The question is which strain along [0001] under uniaxial stress brings the volume per atom of CdZnS2 (P3m1) to 22.83 Å³, within 0.02 Å³. Calculations with PBE in GPAW 26.7.0 answer it. The set of possible settings is limited to -3.6, -2.4, -1.2 and 0 %.

The first run, at 0 %, gives 22.94 Å³.

The value so far is too high. It is known that stretching a crystal usually gives it more volume. This points to -1.2 %. The run there gave 22.83 Å³.

This meets the target of 22.83 Å³ within the tolerance. The search stops after two runs.